The question is at which strain along [0001] under uniaxial stress the volume per atom of Nb3AlPtMo3 (R3) reaches 16.461 Å³, within 0.009 Å³. We answer it with PBE calculations in SIESTA 5.4.2. We can only run the calculation at a fixed set of settings, namely -2, -1, 0, +1 and +2 %.

The first run, at 0 %, gives 16.506 Å³.

The current value is too high. It is known that stretching a crystal usually gives it more volume. Following that, the next setting is −1 %, with a result of 16.460 Å³.

This result is within the tolerance, which ends the search.